We want to find the strain along [100] under uniaxial stress that brings the minimum direct gap of KNa2Cl3 (Immm) to 6.244 eV, with a tolerance of 0.004 eV, using HSEsol calculations in the unnamed plane-wave code. We start from structures that had already been relaxed with PBEsol. Runs are available only at 0, +1, +2 and +3 %, and no intermediate settings may be used.

A first calculation at 0 % yields 6.279 eV. The value from the first run, made at an extreme setting, is too high. Because no setting lies further out on that side, the search must turn toward the others, and the next run, with +2 %, gives 6.244 eV. The result lies within the tolerance, and the search for 6.244 eV is complete after two runs.